# Locating the biaxial strain in the (0001) plane at which WN (wurtzite) reaches a set mean nearest-neighbour distance

We want the biaxial strain in the (0001) plane at which WN (wurtzite) has a mean nearest-neighbour distance of 1.9733 Å, to within 0.0010 Å. The runs use PET-MAD-S 1.6 in UPET 0.3.1. The available settings are -3.6, -2.4, -1.2 and 0 %. There are no runs at any other setting.

We start at -1.2 %. That gives 1.9797 Å. -2.4 % next, since the result is too high and a single run shows no direction. It gives 1.9874 Å. A straight line through the last two runs reaches the target at about -0.2 %. The nearest available setting is 0 %, which gives 1.9737 Å. That is close enough to 1.9733 Å, within the tolerance, so the search ends after three runs.

Here are all the runs from above, in the order they were done.

```
strain (%)  mean nearest-neighbour distance (Å)
-1.2                                     1.9797
-2.4                                     1.9874
0                                        1.9737
```